**On the biaxial strain in the (001) plane required for a given volume per atom of ScAlGa2N4 (P-42m)**

Calculations with PBEsol, performed in VASP, are used to determine the biaxial strain in the (001) plane at which ScAlGa2N4 (P-42m) attains a volume per atom of 11.791 Å³, to within 0.009 Å³. The set of settings at which calculations were possible is limited to -1, -0.5, 0, +0.5 and +1 %.

A first run is made at +0.5 %, giving 11.878 Å³.

The search has so far produced a value that is too high. As stretching a crystal usually gives it more volume, the next run is made at 0 %, which returns 11.836 Å³.

A linear estimate from the last two runs places the target near −0.54 %. The closest setting that can be used is −0.5 %, and there the value is 11.791 Å³.

This value meets the target of 11.791 Å³ within the tolerance, so no further runs are required.